### Searching among crystals of three elements for a prescribed elastic constant C11

To identify which of 8 crystals of three elements reaches an elastic constant C11 of 287.75 GPa within 9.00 GPa, the elastic constant C11 is calculated candidate by candidate with revPBE as implemented in the unnamed plane-wave code.

Values of the formation energy are available from earlier calculations for all candidates and are collected in the table below.

| candidate | formation energy (eV/atom) |
|---|---|
| NbCrC2 (P4/mmm) | -0.18 |
| CrMoC2 (P4/mmm) | 0.10 |
| TaCrC2 (P4/mmm) | -0.24 |
| AlSbO3 (cubic perovskite) | -1.64 |
| BaBe3O4 (P-62c) | -2.57 |
| AlBiO3 (cubic perovskite) | -1.80 |
| AlRuO3 (cubic perovskite) | -0.91 |
| ScAlO3 (cubic perovskite) | -2.65 |

Earlier results indicate that, within crystals of three elements, the elastic constant C11 mostly rises with the formation energy: those with a higher formation energy have a higher elastic constant C11. The search was directed on this basis. The first crystal examined is AlSbO3, and its elastic constant C11 is 298.56 GPa. To lower the result, a crystal with a lower formation energy is selected: AlBiO3 (-1.80 eV/atom). Its calculation yields 291.89 GPa. The target of 287.75 GPa is reached within the tolerance, and the search was completed after two runs with this crystal.